At what pressure does the band gap of AlB7N8 (P-6m2) come to 2.105 eV, within 0.040 eV? Calculations with PBE+D3(BJ) in VASP will settle this. It is worth stating the constraint explicitly: the only settings available for runs are 0, 1.5, 3 and 6 GPa.

The first calculation is done at 0 GPa. It gives 2.384 eV. With the first run at one end of the range and its value too high, there is only one direction left to search. 3 GPa comes next and yields 1.947 eV.

A linear estimate from the last two runs puts the target at roughly 1.9 GPa. The nearest setting is 1.5 GPa, which gives 2.132 eV. The result is close enough to the target of 2.105 eV, and no further runs are needed.